**Density as a selection criterion for crystals of two elements**

The aim is to identify which of 11 crystals of two elements has a density of 7.24 g/cm³ within 0.40 g/cm³. Candidates are calculated one after another with revPBE in SIESTA. Before the search, the mean atomic mass of each candidate is already available, as shown in the following table.

| candidate | structure | mean atomic mass (u) |
|---|---|---|
| MgPd3 | Cu3Au type | 85.9 |
| BN | wurtzite | 12.4 |
| Si3N4 | P6_3/m | 20.0 |
| TiO2 | P4_2/mnm | 26.6 |
| Nb3Sb | Pm-3n | 100.1 |
| ZnO | rock salt | 40.7 |
| ZrCu | Cmcm | 77.4 |
| La5Pb3 | P6_3/mcm | 164.5 |
| Ag2Au | CdI2 type | 137.6 |
| TaC | WC type | 96.5 |
| GeSn | zinc blende | 95.7 |

In earlier results for crystals of two elements, the density is mostly higher when the mean atomic mass is higher. The selection of candidates is based on this.

The calculation of BN is carried out first and gives 3.43 g/cm³. This result is below the target, so a crystal with a higher mean atomic mass is taken next: ZrCu, whose mean atomic mass is 77.4 u. It gives 7.17 g/cm³. This is within the tolerance around the target of 7.24 g/cm³, so this crystal is the one sought. The search is ended after two runs.